# Finding a wanted minimum direct gap among crystals that contain chlorine

Among 11 crystals that contain chlorine, we look for a minimum direct gap of 0.70 eV, give or take 0.10 eV. The candidates are calculated one after another using PBEsol in VASP.

Here is the formation energy of each candidate, as found in earlier calculations.

| candidate | formation energy (eV/atom) |
|---|---|
| PbClF (P4/nmm) | -1.8212 |
| LiCuBrCl (P3m1) | -1.0329 |
| Rb6Br5Cl (C2/m) | -1.8463 |
| Cs2GeCl6 (Fm-3m) | -1.4925 |
| LaBrCl2 (Pm) | -2.3970 |
| BaCl2 (Pnma) | -2.6337 |
| Ag4BN2Cl (P4/mmm) | 0.2224 |
| Ca3PCl3 (Pm-3m) | -2.0602 |
| Cs2LiInCl6 (R-3m) | -1.7256 |
| Ba2AuClO2 (R-3m) | -2.1385 |
| K3ScCl6 (Fm-3m) | -2.0440 |

Earlier results give us a hint for crystals that contain chlorine. Those whose formation energy is higher mostly have a minimum direct gap that is smaller, so we pick candidates with that in mind.

For BaCl2, the first candidate, we obtain 4.88 eV. Since the result is above the target, we pick a crystal with a higher formation energy, namely LiCuBrCl (-1.0329 eV/atom). It gives 1.27 eV. We need to come down, so we try a higher formation energy: Ag4BN2Cl at 0.2224 eV/atom, which gives 0.19 eV. After three runs, the search ends without a match. Judging by the results so far and the rule that guided the search, the crystal we want should have a formation energy between -1.0329 eV/atom and 0.2224 eV/atom, but none of the untried candidates falls in that range. The closest result came from Ag4BN2Cl, at 0.19 eV.